We search for the biaxial strain in the (0001) plane that brings the density of V3Ga3N8 (P-6) to 4.49 g/cm³ ± 0.01 g/cm³, using PBEsol in Quantum ESPRESSO 7.5. Calculations are available only at -2, -1, 0, +1 and +2 %.

The first run, at +1 %, gives 4.32 g/cm³. The value so far is too low. Since stretching a crystal usually lowers its density, the next run uses -1 %, which gives 4.43 g/cm³. A straight line through the last two results puts the target near -2.1 %. We run the nearest available setting, -2 %, and get 4.49 g/cm³. With the result this close to 4.49 g/cm³, within the tolerance, no further runs are needed. The search took three runs.

For reference, the full sequence of runs is tabulated below.

```
strain (%)  density (g/cm³)
1                      4.32
-1                     4.43
-2                     4.49
```